Electron affinity of SiC (wurtzite) as a function of thickness of a hydrogen-capped film with (10-10) faces

For SiC (wurtzite), the thickness of a hydrogen-capped film with (10-10) faces is sought at which the electron affinity equals 1.780 eV to within 0.020 eV. The runs are done with PBE in GPAW. All calculations use crystal structures relaxed previously with PBEsol. Runs are available only at 8, 10.7, 13.3 and 16 Å.

Starting at 16 Å gives a value of 2.221 eV. The starting setting lay at the limit of the range, and its value exceeded the target. All remaining candidates lay on one side of it. 10.7 Å was tried next and gave 2.007 eV. The change was in the right direction but too small. Going further, to 8 Å, gives 1.789 eV. This is within the tolerance. The search ends after three runs.